# Setting the pressure for a target lattice parameter a in ZrSi3O8 (R3m)

Which pressure brings the lattice parameter a of ZrSi3O8 (R3m) to 5.439 Å, give or take 0.002 Å? Runs with PBE in VASP 6.6.1 settle it. The available runs cover 0, 0.5, 1, 1.5 and 2 GPa and nothing in between.

At 0 GPa, the first calculation yields 5.468 Å.

It is known that pressure usually shortens the lattice parameters. With the current value too high, the search moves to 1 GPa and obtains 5.450 Å.

Drawing a straight line through the last two points puts the target near 1.61 GPa. The closest setting we can use is 1.5 GPa, and it yields 5.440 Å.

The value meets the target of 5.439 Å within the tolerance. The search is complete after three runs.

All of the runs discussed above are gathered here in the order they were performed.

| pressure (GPa) | a (Å) |
|---|---|
| 0 | 5.468 |
| 1 | 5.450 |
| 1.5 | 5.440 |